## Which of the crystals that contain iodine has the minimum direct gap we need

To find a crystal with a minimum direct gap of 0.442 eV (within 0.070 eV) among 9 crystals that contain iodine, I ran PBE+D3(BJ) calculations in GPAW, one candidate after another.

The table below gives the mean nearest-neighbour distance for each candidate, taken from earlier calculations.

<table>
<tr><th>candidate</th><th>structure</th><th>mean nearest-neighbour distance (Å)</th></tr>
<tr><td>Zn2PI</td><td>R3m</td><td>2.403</td></tr>
<tr><td>LiAlI4</td><td>P-4m2</td><td>2.692</td></tr>
<tr><td>BiSbSe2I2</td><td>P2_1/m</td><td>2.866</td></tr>
<tr><td>SbI3</td><td>R-3</td><td>3.018</td></tr>
<tr><td>Zn2AsI</td><td>R3m</td><td>2.480</td></tr>
<tr><td>SnI4</td><td>P2/c</td><td>2.852</td></tr>
<tr><td>TiPbI3Cl3</td><td>P3</td><td>2.592</td></tr>
<tr><td>Sb2I3Cl3</td><td>P31m</td><td>2.823</td></tr>
<tr><td>Bi2I3Br3</td><td>Cm</td><td>2.961</td></tr>
</table>

I chose candidates with one trend in mind: in earlier results for crystals that contain iodine, those with a larger mean nearest-neighbour distance tend to have a larger minimum direct gap.

The search began with Bi2I3Br3, giving 2.282 eV. Since the result is above the target, I picked Zn2AsI, whose mean nearest-neighbour distance is smaller, at 2.480 Å. It came out at 0.372 eV. So this is the crystal in question, and the search ended after two runs.